Calculations with PBEsol0 in VASP were run to find the strain along [0001] under uniaxial stress that brings the band gap of PbTiO3 (R3m) to 4.012 eV, within 0.010 eV. Structural relaxation preceded the calculations and was done with PBEsol. Runs are restricted to -2, -1, 0, +1 and +2 %, and no intermediate settings can be computed.

Starting at 0 %, the calculation yields 3.989 eV. With the value below the target and only one run so far, a second run at -2 % is needed. It yields 3.888 eV.

Since the last step moved away from the target, the search turns to +1 % on the other side, which gives 4.041 eV. Although 4.012 eV lies between the results for 0 % and +1 %, two neighbouring settings, neither is within the tolerance, and the search stops without a match. The nearer is 0 %, giving 3.989 eV. Linear interpolation between them reaches the target at about +0.4 %.